The band gap as a criterion for choosing among crystals that contain gallium

This section searches 11 crystals that contain gallium for a band gap of 2.17 eV, with a tolerance of 0.10 eV. The calculations use HSE06+D3(BJ) in the unnamed code and proceed candidate by candidate.

The following table gives the formation energy of the candidates. The values come from earlier calculations.

```json
[
  {"candidate": "Ga4SeS3", "structure": "Cm", "formation energy (eV/atom)": -0.797},
  {"candidate": "Ga2SeS", "structure": "Cm", "formation energy (eV/atom)": -0.753},
  {"candidate": "GaInO3", "structure": "Cmc2_1", "formation energy (eV/atom)": -1.777},
  {"candidate": "Ga2Se3S2", "structure": "Cm", "formation energy (eV/atom)": -0.447},
  {"candidate": "Ga2S5", "structure": "C2/m", "formation energy (eV/atom)": -0.527},
  {"candidate": "AlGa2InO6", "structure": "Cm", "formation energy (eV/atom)": -2.106},
  {"candidate": "AlGaO3", "structure": "Cmc2_1", "formation energy (eV/atom)": -2.498},
  {"candidate": "Ga2Se2S3", "structure": "C2/m", "formation energy (eV/atom)": -0.500},
  {"candidate": "Ga2SeS4", "structure": "C2/m", "formation energy (eV/atom)": -0.585},
  {"candidate": "GaInSeS2", "structure": "Cmc2_1", "formation energy (eV/atom)": -0.813},
  {"candidate": "Ga4Se3S", "structure": "Cm", "formation energy (eV/atom)": -0.709}
]
```

Among crystals that contain gallium, a higher formation energy has in earlier results mostly gone together with a smaller band gap. The search draws on this tendency.

The first candidate is AlGaO3. Its band gap comes out as 5.14 eV.

Too high a result points to a crystal with a higher formation energy. The choice is Ga2SeS4, with −0.585 eV/atom. It yields 2.26 eV.

This value is close enough to the target of 2.17 eV. The search among the crystals ends here.